Among 11 crystals that contain lithium, the task is to identify a crystal whose band gap equals 0.66 eV within 0.09 eV. Each candidate in turn is calculated with r2SCAN in the unnamed plane-wave code.

For all candidates the mean atomic mass is available in advance, as shown below.

```
candidate             mean atomic mass (u)
Ba2SrCaLi4Bi4 (C2/m)                105.50
NaLi3Cu4O4 (Imm2)                    30.17
LiAuTe (Fddd)                       110.50
LiZrNbAg (Pmm2)                      74.73
Li5HfAs2N (P4/mmm)                   41.89
Li2SO4 (Fddd)                        15.71
LiLu (CsCl type)                     90.95
NaLiSe2 (P3m1)                       46.97
LiGaTe2 (I-42d)                      82.97
LiTiPt2 (Heusler)                   111.24
K7LiO4 (P-43m)                       28.72
```

Among crystals that contain lithium, earlier results show that those with a higher mean atomic mass mostly have a smaller band gap. This trend guided the choice of candidates.

For Li2SO4, the first candidate, the band gap is 7.00 eV. Since the result lies above the target, the next candidate should have a higher mean atomic mass. This is LiTiPt2, with 111.24 u, and its calculation gives 0.00 eV. A linear estimate from the two most recent results places the target near a mean atomic mass of 102.23 u. Among the crystals left, Ba2SrCaLi4Bi4, with 105.50 u, is closest and yields 0.68 eV. With this result the search is complete: this crystal is the one that was looked for, and it took three runs to find it.